The goal is a maximum zone-centre phonon frequency without LO shift of 567 cm⁻¹, within 10 cm⁻¹, among 14 crystals that contain zirconium. The candidates are calculated one by one with PET-OMat-S in UPET. We start from the bulk modulus of each candidate, which earlier calculations provide, as shown in the following table.

| candidate | structure | bulk modulus (GPa) |
|---|---|---|
| ZrTiRuN3 | P3m1 | 250.6 |
| Zr3HfCN3 | R3m | 232.1 |
| ZrTiVSi3 | Amm2 | 130.2 |
| ZrWSi2Ge2 | C2 | 148.2 |
| ZrTiN | Pmn2_1 | 178.0 |
| ScZrIr4 | F-43m | 225.9 |
| ZrSi5N8 | I-4 | 217.9 |
| ZrTiVC2 | R3m | 165.4 |
| Zr2PdPtSiGe | Pmm2 | 136.2 |
| ZrTa3Si4 | Pmmm | 154.7 |
| ZrHf2CN2 | P-3m1 | 240.3 |
| Zr2CoNi2RuSi4 | C222 | 171.5 |
| ZrNb4N5 | C2/m | 265.6 |
| ZrCrN2 | P-3m1 | 216.4 |

Since earlier results for crystals that contain zirconium show that those with a higher bulk modulus mostly have a higher maximum zone-centre phonon frequency without LO shift, we let the bulk modulus guide which candidate comes next.

Starting with ZrTa3Si4, the maximum zone-centre phonon frequency without LO shift is 410 cm⁻¹.

Below target. A candidate with a higher bulk modulus is taken: ZrTiN, bulk modulus = 178.0 GPa, giving 537 cm⁻¹.

Because the result is too low, we choose ZrSi5N8 next, whose bulk modulus of 217.9 GPa is higher. Its value is 939 cm⁻¹.

Because the result is too high, we choose ZrCrN2 next, whose bulk modulus of 216.4 GPa is lower. Its value is 566 cm⁻¹.

This crystal therefore fulfils the search, which ends after four runs.